To find which of 12 crystals that contain antimony reaches a maximum zone-centre phonon frequency without LO shift of 766.22 cm⁻¹ within 20.00 cm⁻¹, the maximum zone-centre phonon frequency without LO shift is calculated for one candidate after another with PET-OMAD-S in UPET 0.3.1.

The volume per atom of each candidate is known from previous calculations:

| candidate | volume per atom (Å³) |
|---|---|
| NaSb3O9 (P6/mmm) | 14.43 |
| BaCaSb4 (Pm) | 30.77 |
| Cd2SbCl (R3m) | 32.35 |
| Nb6BiSb (Pm-3) | 18.35 |
| AlGa2Sb2P (P3m1) | 25.78 |
| NaZnSb (P4/nmm) | 23.81 |
| AlGa4Sb5 (I-4m2) | 28.64 |
| Li3SbO4 (Pmn2_1) | 11.41 |
| AlGa6Sb2As5 (Cm) | 24.30 |
| Sb4C3 (R-3m) | 18.47 |
| YOs4Sb12 (Im-3) | 23.64 |
| GaBSbP3 (P3m1) | 19.21 |

Among crystals that contain antimony, a larger volume per atom mostly goes with a lower maximum zone-centre phonon frequency without LO shift, according to earlier results. The search uses this.

Starting with AlGa2Sb2P gives a maximum zone-centre phonon frequency without LO shift of 339.41 cm⁻¹.

Since the value is below the target, a candidate with a smaller volume per atom follows: NaSb3O9, at 14.43 Å³. Result: 779.93 cm⁻¹.

This is the crystal that was looked for, after two runs.